We search 10 crystals that contain selenium for a volume per atom of 21.5 Å³ within 0.3 Å³, running rev-vdW-DF2 in Quantum ESPRESSO for one candidate after another. The candidates and their known mean atomic masses are listed here.

| candidate | mean atomic mass (u) |
|---|---|
| TiMoSe4 (P-6m2) | 77 |
| PbSe (P6_3/mmc) | 143 |
| MoSe2 (P6_3/mmc) | 85 |
| TaNbSeS3 (P3m1) | 75 |
| TiSn2Se3S3 (P3m1) | 69 |
| GeSb2Te2Se2 (R3m) | 104 |
| ReSnSe2S2 (P3m1) | 88 |
| GeSb2Se4 (R3m) | 90 |
| ZrSn2Se6 (C2/m) | 89 |
| SnPbSeS (Pm) | 109 |

The choice of candidate follows a trend seen in earlier results for crystals that contain selenium: a higher mean atomic mass mostly comes with a larger volume per atom.

We start with TaNbSeS3. Its volume per atom comes out as 20.2 Å³. Below the target, so the search turns to a higher mean atomic mass. TiMoSe4, at 77 u, yields 21.3 Å³. This crystal meets the target of 21.5 Å³ within tolerance, so the search stops.